Can one of 9 crystals that contain tantalum reach an effective hole mass of 1.1 mₑ? A match within 0.1 mₑ counts. We test candidates one after another with LDA, run in VASP 6.6.1. Earlier calculations give the minimum direct gap of each candidate. The table lists them.

| candidate | minimum direct gap (eV) |
|---|---|
| Li2TaSbO6 (R3) | 3.62 |
| Cs2RbTaSe8 (I-42m) | 0.74 |
| LaYTa2O8 (P2) | 4.08 |
| Sr2TaBiO6 (R-3) | 2.23 |
| ScTaO4 (I-4m2) | 2.92 |
| Li7TaS6 (R3) | 1.17 |
| TaSn2BiO6 (I4/m) | 1.64 |
| TaPb2BiO6 (I4/m) | 1.70 |
| ScTaO4 (P-4m2) | 2.89 |

For crystals that contain tantalum, earlier results point one way. When the minimum direct gap is larger, the effective hole mass is mostly larger too. That helps decide which candidate to try.

1. We start with Li2TaSbO6. The result is 1.9 mₑ.
2. To bring the value down, we need a smaller minimum direct gap. Sr2TaBiO6 has 2.23 eV and gives 0.5 mₑ.
3. Fitting a straight line to the last two results gives a minimum direct gap of about 2.83 eV. So ScTaO4 (P-4m2) is next, at 2.89 eV. Its result is 1.1 mₑ.

That matches the target of 1.1 mₑ. The search ends here, after three runs.